We look for the biaxial strain in the (001) plane that brings the density of Ti3SiO8 (P2/m) to 4.41 g/cm³ (tolerance 0.01 g/cm³), calculating with PBEsol in ABINIT 10.8.3. Settings available for runs: -3.6, -2.4, -1.2 and 0 %. Intermediate values are not covered.

At 0 %, the calculation gives 4.27 g/cm³. Stretching a crystal usually lowers its density. With the value so far too low, the search continues at -2.4 %, which yields 4.36 g/cm³. The last two runs, joined by a straight line, point to about -3.7 %. The closest setting we can use is -3.6 %, giving 4.41 g/cm³. This meets the target of 4.41 g/cm³ within tolerance, and the search ends after three runs in total.